**Search among crystals that contain tantalum for a target formation energy**

This section describes how I searched 12 crystals that contain tantalum for a formation energy of -0.9601 eV/atom (within 0.0400 eV/atom), computing the formation energy for each candidate in turn with PET-OMat-S in UPET. Earlier calculations provide the mean nearest-neighbour distance for each candidate, as listed in the following table.

| candidate | structure | mean nearest-neighbour distance (Å) |
|---|---|---|
| TaCd3 | Cu3Au type | 3.0425 |
| TiTa3C4 | P4/mmm | 2.1888 |
| TaNbMo2P4 | Pmm2 | 2.4947 |
| TaNb2N3 | I4/mmm | 2.1682 |
| TaNb2Al2W3 | C2 | 2.6170 |
| Hf3Ti2Ta3Si8 | Pmm2 | 2.6235 |
| TaN | P-62m | 2.0949 |
| Ta2WMoC4 | Amm2 | 2.2039 |
| Ta8Ni3Pt | I4_122 | 2.5707 |
| TaNb2CN2 | Amm2 | 2.2435 |
| TiTa3 | Fm-3m | 2.8582 |
| Ta2Nb3V2C7 | R3m | 2.1830 |

To choose among the candidates, I relied on earlier results for crystals that contain tantalum: in these, the formation energy is mostly higher where the mean nearest-neighbour distance is larger. The formation energy of Ta8Ni3Pt, the first candidate, is -0.2863 eV/atom. To bring the result down, I turned to TaN, which has a smaller mean nearest-neighbour distance of 2.0949 Å. Its result is -1.1882 eV/atom. The last two results, joined by a straight line, point to a mean nearest-neighbour distance of about 2.2152 Å. Among those left, Ta2WMoC4 is closest, at 2.2039 Å. It yields -0.2463 eV/atom. From a linear estimate based on the last two results, the target corresponds to a mean nearest-neighbour distance near 2.1213 Å. The closest remaining candidate is TaNb2N3, with 2.1682 Å. Its result is -0.9408 eV/atom. The search therefore ends here, with this crystal as the one sought.